The question here is at which biaxial strain in its plane the maximum zone-centre phonon frequency without LO shift of Al2SeS (single layer) reaches 455.85 cm⁻¹, within 0.80 cm⁻¹. It is answered with revPBE calculations in GPAW. For this question the available runs cover 0, +1, +2 and +3 % only.

The search begins at 0 %, where the result is 461.21 cm⁻¹.

Too high at the extreme setting, so the next run moves inward. At +1 % the result is 455.80 cm⁻¹. This result lies within the tolerance, and the search ends.